Setting the electron affinity of WS2 (single layer) by varying the biaxial strain in its plane

At which biaxial strain in its plane does the electron affinity of WS2 (single layer) reach 4.273 eV, within 0.020 eV? Calculations with r2SCAN in VASP answer this. Runs can only be done at -0.8, 0, +0.8 and +1.6 %. Nothing in between is available.

We start at 0 % and obtain 3.985 eV. This is too low, and a single run does not show which way to go. A second run at +1.6 % gives 4.278 eV.

This lies within the tolerance, and the search ends. Linear interpolation between the runs places an exact 4.273 eV near +1.573 %.